Which of 16 crystals of space group P4mm has a minimum direct gap of 4.56 eV, to within 0.09 eV? We calculate the minimum direct gap for one candidate at a time, using HSE06 in VASP 6.6.1. Note for beginners: the structures were not relaxed with the same method. That step was done beforehand with PBE. For every candidate we already know the mean atomic mass, as shown in the following table.

| candidate | mean atomic mass (u) |
|---|---|
| Ti2SnPbO6 | 52 |
| MgTiO3 | 24 |
| Sr2TiPbO6 | 53 |
| HfTi2Pb3O9 | 69 |
| SrTiO3 | 37 |
| NaZr2BiO6 | 51 |
| NaBiBr2F2 | 72 |
| Zn2PbAsP | 89 |
| CaTiO3 | 27 |
| Ti2SnPb3O9 | 65 |
| Ba2TiPbO6 | 63 |
| NaHf2BiO6 | 68 |
| PbZrO3 | 69 |
| TiPbSO2 | 64 |
| Sr2HfTiO6 | 50 |
| HfTi2Sn3O9 | 52 |

Earlier results for crystals of space group P4mm show that those with a higher mean atomic mass mostly have a smaller minimum direct gap. We use this to guide our choice.

We start with PbZrO3, whose minimum direct gap comes out as 3.75 eV.

Since the value is too low, we look for a lower mean atomic mass. Sr2TiPbO6 has 53 u, and its result is 2.49 eV.

Against the rule of thumb, Sr2TiPbO6 takes us further from the target. This shows that mean atomic mass is not the only thing that matters, but we continue. We are below the target, so we go to MgTiO3, whose mean atomic mass is lower at 24 u. This gives 4.90 eV.

A straight line through the last two results puts the target at a mean atomic mass of about 28 u. Of the crystals left, CaTiO3 comes nearest, with 27 u, and it gives 4.51 eV.

That is close enough to the target of 4.56 eV, so the search ends with this crystal.